# Finding the pressure at which NbAlRu2 (Heusler) reaches a target density

Using VASP with PBEsol, the search determines the pressure at which the density of NbAlRu2 (Heusler) equals 9.41 g/cm³, within a tolerance of 0.02 g/cm³. No runs can be made between the listed settings, which are 0, 3, 6, 9 and 12 GPa.

At 0 GPa, the starting point, the result is 9.32 g/cm³.

The value obtained so far is too low. Because pressure raises the density, the search moves to 6 GPa, which gives 9.53 g/cm³.

Following a straight line through the previous two runs, the target should lie near 2.6 GPa. The nearest setting that can be used is 3 GPa, and it yields 9.42 g/cm³.

This meets the target within the allowed tolerance, and the search ends with three runs in total.